**Finding the share of La replaced by Y at which La2TaNbO8 (C2) reaches a target mean nearest-neighbour distance**

We want a mean nearest-neighbour distance of 1.990 Å for La2TaNbO8 (C2), within 0.001 Å. The setting to change is the share of La replaced by Y. All runs are MACE-MPA-0 calculations in MACE 0.3.16. The available settings are 0, 25, 50, 75 and 100 %. Runs at any other setting are not possible.

Our first calculation is at 25 %. It yields 1.993 Å. The value is too high. We do not yet know the direction, so a second run is made at 75 %. The result is 1.985 Å. A straight line through the last two runs reaches the target at about 44 %. The nearest available setting is 50 %. It gives 1.990 Å. This is close enough to 1.990 Å. The search ends after three runs.